## Screening point defects in crystals that contain zinc for a target maximum gap near the Fermi level

This search looks for a crystal with a maximum gap near the Fermi level of 2.3 eV, within 0.1 eV, among 11 point defects in crystals that contain zinc. Each candidate in turn gets a PBEsol calculation in the unnamed code.

The following table lists the distance to the site's neighbours for each candidate, taken from earlier calculations.

```
candidate,crystal structure,defect,mean distance to neighbours (Å)
ZnGeP2,I-42d,"Ag-doped, cell of 40 atoms",2.4047
ZnCd3Te2S2,Cmm2,"Au-doped, cell of 32 atoms",2.5932
ZnSe,wurtzite,5.56% As,2.3787
Zn5Be2Se3S4,R3m,"Sb-doped, cell of 42 atoms",2.4676
Mg5ZnO6,Amm2,3.33% Li,2.0993
MgZn2O3,Pmm2,6.25% Ag,2.1979
Zn3Te2Se,I-4m2,"I-doped, cell of 30 atoms",2.8144
ZnCN2,I-42d,"Cd-doped, cell of 48 atoms",2.1941
Mg3Zn2O5,R-3m,"Al-doped, cell of 70 atoms",1.9670
Mg2ZnO3,P-3m1,"Li-doped, cell of 54 atoms",2.1598
CaZnC2O6,R-3,"Ga-doped, cell of 40 atoms",1.8158
```

Earlier results for point defects in crystals that contain zinc show that those with a larger distance to the site's neighbours mostly have a smaller maximum gap near the Fermi level. This guides the choice of the next candidate.

A calculation on ZnSe with 5.56% As opens the search and returns 1.1 eV.

To bring the result up toward the target, we choose a smaller distance to the site's neighbours: Mg5ZnO6 with 3.33% Li with 2.0993 Å, giving 2.3 eV.

That identifies the crystal in question, which ends the search after two runs.